Among 16 crystals of space group P3m1, I looked for one with a longitudinal speed of sound of 4.240 km/s, within 0.100 km/s, calculating one at a time with PET-OMAD-S in UPET 0.3.1.

For each candidate, the volume per atom is known from previous calculations:

| candidate | volume per atom (Å³) |
|---|---|
| GaInAsP3 | 22.44 |
| Mg3Zn3Se5S | 23.61 |
| Al5GaPN5 | 11.77 |
| AgGaS2 | 18.39 |
| HfTaWC3 | 11.07 |
| InB2SbP2 | 17.83 |
| MgHgTe2 | 33.98 |
| Ta2NbMoC2 | 13.28 |
| Si2Ge3Sn | 23.50 |
| HfTaV2N4 | 9.64 |
| ScInN2 | 14.51 |
| GeSn2C | 21.60 |
| ZrTa2MoC2 | 13.85 |
| HfWCN | 11.05 |
| Zn2CdSe3 | 24.22 |
| Ga2In4As3P3 | 25.00 |

To choose, I relied on what earlier results show for crystals of space group P3m1: where the volume per atom is larger, the longitudinal speed of sound is mostly lower. ZrTa2MoC2 came first and gave 5.212 km/s. Since the result was too high, I moved to a crystal with a larger volume per atom, AgGaS2 (18.39 Å³), and got 4.238 km/s. That matches the target of 4.240 km/s, so the search among the crystals ended here after two runs.